**Among crystals of space group R-3m, a crystal with the wanted volume per atom**

Out of 10 crystals of space group R-3m, we want the one with a volume per atom of 12.6 Å³ within 1.0 Å³. The volume per atom comes from PBEsol calculations in the unnamed code, done candidate by candidate.

The table below lists the mean atomic mass of each candidate, which is already known.

\begin{tabular}{lr}
\hline
candidate & mean atomic mass (u) \\
\hline
Be & 9.0 \\
TlBiSe2 & 142.8 \\
B13C2 & 11.0 \\
TlBiS2 & 119.4 \\
CoPtO2 & 71.5 \\
Cs & 132.9 \\
TlBiTe2 & 167.1 \\
Mg2NCl & 24.5 \\
CoCuTe2 & 94.4 \\
NiI2 & 104.2 \\
\hline
\end{tabular}

Earlier results tell us that for crystals of space group R-3m, the volume per atom is mostly larger when the mean atomic mass is higher. That guides the choice here.

We begin with TlBiSe2 and obtain 28.7 Å³. The result is above the target. We move to a lower mean atomic mass and pick NiI2 (104.2 u), which gives 28.4 Å³. Too high. The next candidate is CoPtO2, with a lower mean atomic mass of 71.5 u, and it gives 10.1 Å³. Drawing a straight line through the last two points, we expect the target near a mean atomic mass of 76.0 u. So we take CoCuTe2 (94.4 u) and get 18.4 Å³. End of search, four runs in total. To reach 12.6 Å³, the crystal would need a mean atomic mass between 71.5 u and 94.4 u, as both the results and the search rule indicate. None of the remaining untried candidates lies there. The closest value we obtained was 10.1 Å³, for CoPtO2.